Locating a target mean nearest-neighbour distance for Zr4Ti3N7 (C2/m) by scanning the biaxial strain in the (001) plane

Using VASP at the PBEsol level, we search for the biaxial strain in the (001) plane that brings the mean nearest-neighbour distance of Zr4Ti3N7 (C2/m) to 2.165 Å within 0.002 Å. Within this study, simulations are restricted to -2, -1, 0, +1 and +2 %.

Initially, at +2 %, the value is 2.187 Å.

At this stage the result is too high. It is known that stretching a crystal usually moves its atoms apart. The search therefore moves to 0 %, which yields 2.165 Å.

This value is within the tolerance, and the search stops here after two runs.